Objective: a lattice parameter c of 5.66 Å ± 0.01 Å for Pd4SiGe (P-6m2), reached by adjusting the pressure. Method: PBE, run in VASP 6.6.1. Calculations are restricted to the settings 0, 1.5, 3, 4.5 and 6 GPa.

A first run at 3 GPa gives a value of 5.63 Å. The result so far is too low, and pressure usually shortens the lattice parameters. On that basis the search continues with 0 GPa, which returns 5.70 Å.

A straight line through the last two runs reaches the target at about 1.7 GPa. The nearest available setting, 1.5 GPa, gives 5.66 Å. This agrees with the target within tolerance, which ends the search.